Finding the share of Li replaced by Na that gives LiF (rock salt) a chosen band gap

For LiF (rock salt), we look for the share of Li replaced by Na at which the band gap comes to 8.90 eV, within 0.10 eV. Each run is a calculation with HSE06@PBE in GPAW. These calculations start from structures that had been relaxed with PBEsol, not with the method used for the values themselves. Calculations are available only at the following settings: 0, 25, 75 and 100 %.

At 25 %, the first calculation gives 10.12 eV. This lies above the target. To learn which way the value moves, we add a run at 100 %, and it gives 8.51 eV. From a straight line through the two most recent results, the target lies at about 82 %. So the next run is at 75 %, the nearest available setting. It gives 8.88 eV. That is close enough to 8.90 eV, and the search stops after three runs.